At which strain along [010] under uniaxial stress does the density of Nb2C (Pnma) come to 7.840 g/cm³, within 0.004 g/cm³? MACE-MPA-0 calculations in MACE were used to find out. The calculations could be set up at -1.6, -0.8, 0, +0.8 and +1.6 % and at no other settings.

A first calculation at -1.6 % returned 7.860 g/cm³.

The last result was too high. The next setting, 0 %, was chosen on the side indicated by the fact that stretching a crystal usually lowers its density. It gave 7.820 g/cm³.

A linear estimate from the last two results put the target at about -0.80 %. The run was made at -0.8 %, the closest setting, and gave 7.840 g/cm³.

The tolerance was met, and the search ended here.